Question for this entry: at which strain along [001] under uniaxial stress does the volume per atom of InSb (Pmna) come to 27.04 Å³ (within 0.04 Å³)? I answer it with PBEsol runs in the unnamed plane-wave code. For this, I am restricted to runs at -3, -1.5, 0, +1.5 and +3 %.

I started at -3 % and got 26.91 Å³. Result is too low. From physics, stretching a crystal usually gives it more volume. Next I ran -1.5 %, and it gave 27.12 Å³. Neither -3 % nor -1.5 % gets within tolerance of the target, although 27.04 Å³ lies between their results and they are adjacent settings. I note -1.5 % as the closest, with 27.12 Å³. A straight line through both results crosses 27.04 Å³ at about -2.1 %.